## Choosing the strain along [1-100] under uniaxial stress that gives Ca3Ag3AsP2 (P-6) a target volume per atom

At which strain along [1-100] under uniaxial stress does Ca3Ag3AsP2 (P-6) reach a volume per atom of 20.652 Å³, within 0.010 Å³? This is answered with PET-OMat-S calculations in UPET 0.3.1. Only the settings -3, -2, -1 and 0 % are available for calculation.

The search starts at 0 %, which gives 20.746 Å³. The search has so far given a value that is too high. We used the fact that stretching a crystal usually gives it more volume to choose the next setting. That setting is −2 %. The result is 20.557 Å³. The last two runs, joined by a straight line, point to about −1.0 %. The closest available setting, −1 %, gives 20.650 Å³. The deviation from 20.652 Å³ is within the tolerance. In total, the search took three runs.